This search looked for the biaxial strain in the (0001) plane that gave AlBAs2 (R3m) an in-plane stress of 3.25 GPa, within 0.40 GPa. The in-plane stress was calculated with PET-MAD-S 1.6+D3(BJ), using UPET. Runs were possible only at the settings -2, -1, +1 and +2 %, so the calculations were limited to these values.

The first run, at −2 %, gave −4.35 GPa. At this point the value was too low. From physics, more stretching needs more tensile stress. Following this, −1 % was run next and gave −2.20 GPa. A straight line through the last two runs reached the target at about +1.5 %. The nearest available setting was +2 %, which gave 3.40 GPa. This result was close enough to the target of 3.25 GPa, and the search was stopped after three runs.